This section searches 8 crystals that contain antimony for a formation energy of -2.402 eV/atom ± 0.070 eV/atom. Calculations use PW91 in SIESTA 5.4.2, one candidate at a time. The following table lists the known mean atomic mass of each candidate.

| candidate | structure | mean atomic mass (u) |
|---|---|---|
| In3SbAsP | Pm | 95.4 |
| AlGaTlSb3 | Imm2 | 111.1 |
| Y2BiSbO7 | Imma | 56.4 |
| GaInSbAs | R3m | 95.3 |
| AlGaInSb3 | Imm2 | 96.1 |
| Sr3Zn6Sb2As4 | C2/m | 79.9 |
| CuSbF4 | Cmmm | 43.5 |
| GeSb2Te4 | I-4m2 | 118.1 |

Trend used for selection, valid for crystals that contain antimony: a higher mean atomic mass usually goes with a higher formation energy, according to earlier results.

For AlGaTlSb3, the first candidate, the calculation gives -0.065 eV/atom. The value is too high. Y2BiSbO7, whose mean atomic mass is lower at 56.4 u, is calculated next and gives -2.375 eV/atom. The result matches -2.402 eV/atom, so this crystal is the one sought. The search ends after two runs.